The aim is to find the pressure at which the volume per atom of Nb2Mo2CN3 (P3m1) reaches 10.189 Å³, within 0.009 Å³. This is determined by calculations with PET-OMAD-S in UPET 0.3.1. Runs can be carried out at 0, 1.5, 3, 4.5 and 6 GPa only.

The first run, at 4.5 GPa, gives 10.241 Å³. With the value too high, the relation that pressure lowers the volume per atom determines the side on which to continue. The run at 6 GPa returns 10.195 Å³. The deviation from 10.189 Å³ is within the tolerance. The search is therefore complete after two runs.